### Tuning the mean nearest-neighbour distance of Ge3Sn3N8 (P-6) by biaxial strain in the (0001) plane

At which biaxial strain in the (0001) plane does the mean nearest-neighbour distance of Ge3Sn3N8 (P-6) reach 1.919 Å, within 0.001 Å? PBE calculations in VASP answer this. No setting other than 0, +1, +2 and +3 % can be run.

At 0 %, the first result is 1.914 Å. So far the result is too low, and stretching a crystal usually moves its atoms apart. The search therefore moves to +2 % and obtains 1.927 Å. A straight line through the last two results points to roughly +0.8 %. We take +1 %, the nearest setting available, and get 1.919 Å. The result is close enough to 1.919 Å, and the search ends here.

The following table gives every run described above, listed in the order of execution.

| strain (%) | mean nearest-neighbour distance (Å) |
|---|---|
| 0 | 1.914 |
| 2 | 1.927 |
| 1 | 1.919 |